The search covers 12 crystals of space group P-3m1. Target: a Debye temperature of 422.8 K, within 20.0 K. Each run is one PBEsol calculation in the unnamed plane-wave code for one candidate.

Each candidate's mean nearest-neighbour distance has been calculated before. The values are listed below.

| candidate | mean nearest-neighbour distance (Å) |
|---|---|
| CaMg2Sb2 | 2.917 |
| ScInCu2O4 | 1.895 |
| MgPb2SeS2 | 2.832 |
| Ir3Si2 | 2.410 |
| Y2InN3 | 2.384 |
| Pb3SeS2 | 2.971 |
| CuIr | 2.579 |
| SrCaCu2P2 | 2.573 |
| Ba3HfTi2O9 | 2.153 |
| CaMg2N2 | 2.208 |
| CuAu5Sn6 | 2.746 |
| Zr2NbCN2 | 2.254 |

Among crystals of space group P-3m1, earlier results link mean nearest-neighbour distance and Debye temperature: those with a larger mean nearest-neighbour distance mostly have a lower Debye temperature. This helps us pick.

The search begins with CuAu5Sn6, which gives 180.7 K.

The result is below the target. Next: a crystal with a smaller mean nearest-neighbour distance, namely Zr2NbCN2 (2.254 Å). Result: 702.2 K.

A straight line through the last two results reaches the target at a mean nearest-neighbour distance near 2.518 Å. The closest candidate still left is SrCaCu2P2 (2.573 Å), which gives 416.9 K.

This crystal meets the target of 422.8 K. The search ends after three runs.